The search covers 12 crystals that contain indium and looks for a formation energy of -0.5347 eV/atom ± 0.0600 eV/atom. Each candidate gets its own r2SCAN calculation in VASP.

From earlier calculations, the candidates have the following mean nearest-neighbour distances:

```
candidate    structure  mean nearest-neighbour distance (Å)
InCuSe2          P-4m2                                 2.47
Sc3Al2InN6          C2                                 2.13
MgTaInC          P-6m2                                 2.41
GaInSbP           Pmm2                                 2.53
InSb              Cmcm                                 2.97
InNiSn2          P-6m2                                 2.68
Al2In3As3P2        R3m                                 2.49
InAuPdSn         F-43m                                 2.97
LuInSi2O7           C2                                 1.73
SrCa3In2Pd4         P1                                 2.87
InSb         rock salt                                 3.04
Al2GaInSb4          P1                                 2.68
```

Earlier results for crystals that contain indium show a trend: the mean nearest-neighbour distances and formation energies mostly rise together. This trend steers the choice of the next candidate.

The first calculation treats InNiSn2 and yields -0.0256 eV/atom. The value is too high. Next comes InCuSe2, with a smaller mean nearest-neighbour distance of 2.47 Å, and it gives -0.5593 eV/atom. This is the crystal sought. The search takes two runs in all.